# Finding the biaxial strain in the (0001) plane that gives Ga3InSb2As2 (P3m1) a target density

This brief looks for the biaxial strain in the (0001) plane at which Ga3InSb2As2 (P3m1) has a density of 5.054 g/cm³, to within 0.010 g/cm³. The calculations use PBE and are run with the unnamed code. For reference, the available settings are 0, +0.8, +1.6 and +2.4 %, and no others.

Starting at 0 %, the calculation gives 5.247 g/cm³. The value so far is too high. Since stretching a crystal usually lowers its density, the next run moves to +0.8 %, which gives 5.180 g/cm³.

A linear estimate based on the two most recent runs points to about +2.30 %. Running at the nearest setting, +2.4 %, gives 5.049 g/cm³. The result meets the target within the tolerance, which ends the search after three runs.